## Si3SnO8 (Pmmm): the share of Si replaced by Ge at which a target lattice parameter a is reached

This page records a search for the share of Si replaced by Ge that gives Si3SnO8 (Pmmm) a lattice parameter a of 2.8720 Å, within 0.0040 Å. All runs were made with rigid-ion Morse in LAMMPS. Only the settings 0, 33.3, 66.7 and 100 % can be used for the runs.

A first run at 66.7 % gives 2.9183 Å. The value is too high. Since the direction is not yet known, 33.3 % is tried next, and 2.8835 Å is obtained. The value moved toward the target without reaching it. Going further, to 0 %, gives 2.8710 Å. The target of 2.8720 Å is reached within the tolerance. No further settings were tried. Between the runs, interpolation gives about 2.7 % for exactly 2.8720 Å.